In search of the right biaxial strain in its plane: the minimum direct gap of WS2 (single layer)

The aim here is to find the biaxial strain in its plane at which WS2 (single layer) attains a minimum direct gap of 2.198 eV, to within 0.020 eV. The answer comes from calculations with HSE06@PBE, run in GPAW. The geometries were not optimised in these calculations but taken from an earlier relaxation with r2SCAN. Calculations are available only at the following settings: -0.8, 0, +0.8 and +1.6 %.

At 0 %, the starting point, the calculation returns 2.318 eV.
This is too high, and a single run does not show which way to go, so a second run is made at +1.6 %. It gives 2.084 eV.
Drawing a straight line through the last two points places the target near +0.82 %. The run is made at +0.8 %, the nearest possible setting, and returns 2.197 eV.
That is close enough to the target of 2.198 eV, so the search stops after three runs.